Finding the pressure that gives Ga2Au (antifluorite) a chosen mean nearest-neighbour distance

Using GPAW 26.7.0 with WC, runs at several values of the pressure are made until the mean nearest-neighbour distance of Ga2Au (antifluorite) is within 0.004 Å of 2.626 Å. Runs are available only at the following settings: 0, 2.5, 5 and 10 GPa.

Starting at 0 GPa, the calculation gives 2.646 Å. So far the result is too high. It is known that pressure usually brings the atoms closer together, which points the search toward 2.5 GPa. That run gives 2.624 Å. That is within the tolerance of the target, so the search ends after two runs in total.